This section describes a search: at which strain along the line at right angles to a shortest lattice vector under uniaxial stress does the ionisation energy of MoSe2 (single layer) come to 5.35 eV, within 0.01 eV? The calculations were done with LDA, using CP2K 2026.2. The choice is limited to -2.4, -1.2, 0, +1.2 and +2.4 %. Runs at other settings are not possible.

At +2.4 %, the first calculation gives 5.45 eV. Because the first run already sat at the end of the range and came out too high, every remaining setting lies on one side of it. We therefore continued with +1.2 % and obtained 5.42 eV. From the last two runs, a linear estimate gives about −1.6 %. At −1.2 %, the nearest available setting, the result is 5.37 eV. The last two points, joined by a straight line, suggest about −2.2 %. We take the nearest available setting, −2.4 %, which gives 5.35 eV. The result lies within the tolerance, which completes the search after four runs.

The following table gathers the runs described so far, in the sequence in which they were made.

```
strain (%),ionisation energy (eV)
2.4,5.45
1.2,5.42
-1.2,5.37
-2.4,5.35
```